Finding the biaxial strain in the (010) plane that gives GaInSbP (Pmm2) its wanted volume per atom

For GaInSbP (Pmm2), we search for the biaxial strain in the (010) plane that brings the volume per atom to 26.5 Å³, within 0.1 Å³. Each run uses PET-MAD-S 1.6 in UPET. The available runs use -1.6, -0.8, 0, +0.8 and +1.6 %, and nothing lies in between.

At 0 %, the first calculation yields 27.1 Å³. So far the value is too high. We know that stretching a crystal usually gives it more volume. This points to -1.6 % as the next setting, and it yields 26.5 Å³. That is close enough to the target of 26.5 Å³, and the search ends here.